### Which of the crystals of two elements has the shear modulus I need

I looked for a crystal among 10 crystals of two elements with a shear modulus of 37.4 GPa, give or take 4.0 GPa. Each candidate was calculated in turn with PBEsol in the unnamed plane-wave code.

The table below gives the volume per atom of each candidate, taken from earlier calculations.

```
candidate,volume per atom (Å³)
Zn3Pt (P-6m2),14.3
Al3Rh (P6_3/mmc),15.1
Ti5Ni3 (P4/mmm),13.9
LiAg7 (Fm-3m),16.4
Ni3Pd (P6_3/mmc),11.5
Sc2O3 (Pbcn),11.1
Al2Pt (I4/mmm),14.9
RhW (P4/mmm),14.4
AuPd (CsCl type),15.8
GeO2 (rutile),9.4
```

The choice follows a trend seen earlier among crystals of two elements, where a larger volume per atom mostly goes with a lower shear modulus. I began with Ti5Ni3 and got 48.9 GPa. That is too high, so next is a crystal with a larger volume per atom: RhW, with 14.4 Å³. It gives 171.4 GPa. RhW did not follow the rule of thumb and moved away from the target, so volume per atom alone does not decide it. The search goes on. Since the result is above the target, I picked LiAg7, with a larger volume per atom of 16.4 Å³. Its result is 36.5 GPa. That matches the target of 37.4 GPa within the tolerance, so this crystal is the one, found after three runs.